We looked for the strain along [010] under uniaxial stress that brings the volume per atom of AlWO4 (Cmmm) to 9.754 Å³ (tolerance 0.009 Å³), calculating with HSE06 in the unnamed code. Calculations can only be run at the following settings: -1.5, -0.75, 0, +0.75 and +1.5 %.

We started at 0 %, which gives 9.844 Å³. So far the result is too high, and stretching a crystal usually gives it more volume. That points to -1.5 %, which gives 9.760 Å³. At -1.5 % the result, 9.760 Å³, meets the target. The search needed two runs.